We want the pressure at which YNbO4 (P-4m2) has a volume per atom of 11.03 Å³, to within 0.03 Å³. The runs use PBEsol in VASP. The available settings are 0, 4, 8 and 12 GPa. There are no runs at any other setting.

At 12 GPa, the result is 10.62 Å³. Current value: too low. The physics says that pressure lowers the volume per atom, so the next setting is 4 GPa, and it yields 11.02 Å³. Inside the tolerance. The search finishes after two runs.